Which of 9 crystals with the cubic perovskite structure has a shear modulus of 75.32 GPa, to within 3.00 GPa? We calculate the shear modulus for one candidate at a time, using PW91 in SIESTA. The table below lists, for each candidate, the volume per atom obtained in earlier calculations.

```
candidate  volume per atom (Å³)
SnPbO3                    14.33
BaTiO3                    12.98
HfPbO3                    14.35
CaTiO3                    11.68
PbZrO3                    14.64
SrTiO3                    12.16
CsHgF3                    20.05
CsCaF3                    19.03
PbTiO3                    12.46
```

For crystals with the cubic perovskite structure, earlier results indicate that volume per atom and shear modulus mostly run against each other. A larger volume per atom tends to mean a smaller value of shear modulus, and we let this steer the search.

We start with CsHgF3, for which the calculation gives 16.94 GPa.

We are below the target and therefore move to a smaller volume per atom. For PbZrO3, at 14.64 Å³, we find 77.86 GPa.

This is the crystal we were looking for, and it took two runs to find it.